Finding the biaxial strain in the (0001) plane that gives ScAlN2 (P3m1) the wanted strain normal to the plane

For ScAlN2 (P3m1), we look for the biaxial strain in the (0001) plane at which the strain normal to the plane comes to -1.865 %, allowing 0.400 % either way. We use PBE in Quantum ESPRESSO 7.5 for each calculation. We can only run the calculations at the following settings: -3, -1.5, +1.5 and +3 %. Values in between are not available.

For a start, we try +3 %, which gives -4.735 %. The value so far is too low. Since a crystal that is stretched in a plane usually gets thinner across it, the next run uses -1.5 %, and it gives 1.723 %. If we draw a straight line through the last two results, it hits the target at about +1.0 %. We run the nearest available setting, +1.5 %, and get -2.078 %. This result is within the tolerance, and we are done after three runs.